At which biaxial strain in the (110) plane does the in-plane stress of Na (bcc) come to -0.07 GPa, within 0.01 GPa? We answer this with calculations using PBEsol in the unnamed code. We restrict the calculations to the settings -1, -0.5, +0.5 and +1 %, since the setup admits no others.

Starting at -1 %, we find -0.11 GPa. So far the value is too low. We know that more stretching needs more tensile stress. The next run therefore uses -0.5 % and returns -0.05 GPa. The target of -0.07 GPa lies between the results for the neighbouring settings -1 % and -0.5 %, but neither result falls within the tolerance. The closest is -0.5 % with -0.05 GPa. A straight line between the two results reaches the target at about -0.67 %.